### Target formation energy in crystals of space group P321

Goal: find one of 10 crystals of space group P321 with a formation energy of -1.035 eV/atom, within 0.090 eV/atom. Candidates are calculated one by one with MACE-MPA-0 in MACE.

For each candidate, the volume per atom is known from earlier calculations. The table shows these values.

| candidate | volume per atom (Å³) |
|---|---|
| ZrSiO4 | 20.82 |
| TiSiO4 | 19.11 |
| HfSiO4 | 20.57 |
| Ta5V5N12 | 10.25 |
| NbMoN2 | 11.13 |
| TiNbN2 | 10.96 |
| NbVN2 | 10.53 |
| TaNbN2 | 11.35 |
| ZrTiSi2O8 | 19.93 |
| SiCO4 | 11.73 |

Earlier results for crystals of space group P321 show that those with a larger volume per atom mostly have a lower formation energy. This guides the choice.

The search begins with ZrTiSi2O8, which gives -3.052 eV/atom.

Below the target, so we move to a smaller volume per atom. TiNbN2 has 10.96 Å³ and gives -1.191 eV/atom.

The result is below the target. Next is Ta5V5N12, whose volume per atom is smaller, at 10.25 Å³. It gives -1.060 eV/atom.

This crystal is the match. The search took three runs.